# The share of In replaced by Al at which In2O3 (C2/m) has the wanted mean nearest-neighbour distance

Which share of In replaced by Al puts the mean nearest-neighbour distance of In2O3 (C2/m) at 2.12 Å, within 0.02 Å? Calculations with MACE-MPA-0 in MACE 0.3.16 settle it. Runs are only available at 0, 25, 50, 75 and 100 %.

A first run at 75 % gives 1.83 Å. Too low, but one run can't show which way to move. A second run at 100 %: 1.80 Å. That made it worse, so the next run is at 50 % on the other side, giving 1.85 Å. Not far enough yet. Going further, to 25 %, gives 2.02 Å. The last two runs, joined by a straight line, put the target near 10 %. The closest available, 0 %, gives 2.12 Å. That meets the target of 2.12 Å within the tolerance, so no further runs are needed.

The runs described above, in order:

```
share replaced (%)  mean nearest-neighbour distance (Å)
75                                                 1.83
100                                                1.80
50                                                 1.85
25                                                 2.02
0                                                  2.12
```